# Finding the pressure that gives HgSiBi2 (P3m1) a chosen mean nearest-neighbour distance

The question now is at which pressure the mean nearest-neighbour distance of HgSiBi2 (P3m1) reaches 2.7201 Å, to within 0.0060 Å. I answer it with PBEsol calculations in VASP. My calculations are limited to the following settings: 0, 1.5, 3, 4.5 and 6 GPa.

Starting at 0 GPa, I find 2.7372 Å. The value so far is too high. Since pressure usually brings the atoms closer together, I move to 3 GPa, which gives 2.6841 Å. A linear estimate based on the last two runs points to about 1.0 GPa. At 1.5 GPa, the nearest available setting, the result is 2.7091 Å. No available setting works here. The target of 2.7201 Å falls between the results of the neighbours 0 GPa and 1.5 GPa, and neither is within the tolerance. The closest is 1.5 GPa at 2.7091 Å. Interpolating linearly, I would expect the target at roughly 0.9 GPa.